Calculations with PBE in CP2K 2026.2 were used to find the biaxial strain in the (100) plane at which the volume per atom of Hf2Ge (I4/mcm) is 19.73 Å³, within 0.08 Å³. There are no runs outside -1.5, 0, +1.5 and +3 %, so intermediate settings cannot be checked.

The initial calculation at 0 % gives 19.49 Å³. The value so far is too low. Since stretching a crystal usually gives it more volume, the next setting to try is +1.5 %, which gives 19.90 Å³. The search ends without a setting inside the tolerance. 19.73 Å³ lies between the results of the neighbouring settings 0 % and +1.5 %. Of the two, +1.5 % is closer, with 19.90 Å³. Drawing a straight line between both results gives about +0.9 % at the target.